### Selecting from crystals of space group P2_1/c by band gap

The search covers 10 crystals of space group P2_1/c and looks for a band gap of 1.75 eV ± 0.20 eV. Each candidate gets its own PBE calculation in VASP 6.6.1.

Earlier calculations supply the mean nearest-neighbour distances listed here for all candidates.

| candidate | mean nearest-neighbour distance (Å) |
|---|---|
| K2SnBr6 | 2.822 |
| Lu2SiO5 | 1.848 |
| SnPO3 | 1.668 |
| PdBi | 2.894 |
| VO2 | 1.936 |
| ZnGeN2 | 1.910 |
| HfS2 | 2.534 |
| CaCdC2O6 | 1.503 |
| SnSiO4 | 1.833 |
| LaAgTeSe | 2.784 |

In crystals of space group P2_1/c, a larger mean nearest-neighbour distance usually comes with a smaller band gap, according to earlier results. The search relies on this.

The first candidate is CaCdC2O6, with a band gap of 3.61 eV.

Since the value is too high, we choose VO2, whose mean nearest-neighbour distance is larger at 1.936 Å. Its result is 0.00 eV.

A linear estimate points to a mean nearest-neighbour distance of roughly 1.726 Å. The closest remaining candidate is SnPO3, with 1.668 Å. It yields 3.78 eV.

By a straight line through the last two results, the target lies near a mean nearest-neighbour distance of 1.812 Å. Closest among those left is SnSiO4 with 1.833 Å, and it gives 1.83 eV.

The result matches the target of 1.75 eV within the tolerance. This is the crystal the search looks for.